Here the search runs over 15 crystals of three elements, seeking a minimum direct gap of 1.15 eV within 0.10 eV. We compute one candidate at a time, with WC in PySCF. We take the structures as relaxed with PBEsol, a separate method from the one behind the tabulated values. We already have the mean atomic mass for all candidates. These values are listed here.

| candidate | mean atomic mass (u) |
|---|---|
| CaZrO3 (cubic perovskite) | 36 |
| ZnCdTe2 (P-4m2) | 108 |
| SrTiO3 (Amm2) | 37 |
| GaInN2 (P3m1) | 53 |
| Cd2SeS (P3m1) | 84 |
| ScNiBi (half-Heusler) | 104 |
| Si4GeSn (Imm2) | 51 |
| TiPtGe (half-Heusler) | 105 |
| TiSiO4 (I-4) | 23 |
| GaAl3N4 (Pm) | 26 |
| AlBN2 (P-4m2) | 16 |
| BaTeO3 (P2_1/m) | 63 |
| Cr2WSi6 (C222) | 51 |
| ZrPdGe (half-Heusler) | 90 |
| NbInO4 (Cmmm) | 45 |

The choice is guided by what earlier results show for crystals of three elements, namely that a higher mean atomic mass mostly comes with a smaller minimum direct gap. We calculate ZnCdTe2 first and obtain 0.77 eV. Since this falls short, we choose a candidate with a lower mean atomic mass, namely ScNiBi (104 u). Its result is 1.09 eV. Since the result lies within the tolerance, this is the crystal sought and no further candidates need checking.